The question here is the biaxial strain in the (11-20) plane at which ZnS (P6_3mc) attains a volume per atom of 19.046 Å³, within 0.020 Å³, and it is answered by calculations with PBEsol in Quantum ESPRESSO. Runs could be performed at -0.5, 0, +0.5 and +1 % and at no other settings.

The search begins at 0 %, which gives 19.166 Å³. The value so far was too high. Since stretching a crystal usually gives it more volume, the next run moved to -0.5 %, which gave 19.057 Å³. That result is within the tolerance, and no further runs were needed.